# Screening sheets that contain bismuth for a wanted electron affinity

Here there are 11 sheets that contain bismuth, and the goal is the one whose electron affinity comes to 4.456 eV, within 0.020 eV. Each candidate is calculated separately with PBE+D3(BJ), using GPAW. Each candidate's band gap is already known from earlier calculations, and the table below lists them:

\begin{tabular}{lrr}
\hline
candidate & form & band gap (eV) \\
\hline
Bi2TeSe2 & parallel, Se over Bi & 0.828 \\
BiAsN2F2 & single layer & 2.336 \\
Bi2Te3 & parallel, Te over a deeper Te & 0.553 \\
Bi2Te2S & parallel, Te over S & 0.555 \\
BiBr3 & single layer & 2.958 \\
ScBi2SbTe4Se2 & 2 layers & 0.740 \\
Bi5SbTe9 & 2 layers & 0.515 \\
Bi5SbTe8Se & single layer & 0.816 \\
BiSbBr6 & 2 layers & 2.443 \\
BiSb5Te6Se3 & 2 layers & 0.394 \\
AgBiP2Se6 & 2 layers & 1.357 \\
\hline
\end{tabular}

Among earlier results for sheets that contain bismuth, those with a larger band gap mostly have a smaller electron affinity, so that is what guides the choice here. The first calculation is for Bi2Te2S, and the result is 4.525 eV. The result is too high, so a crystal with a larger band gap comes next: Bi5SbTe8Se, with a band gap of 0.816 eV. It gives 4.387 eV. The linear estimate from the last two results is a band gap of about 0.685 eV. Of those left, ScBi2SbTe4Se2 is nearest, with 0.740 eV, and it comes out at 4.461 eV. So this is the crystal we were looking for.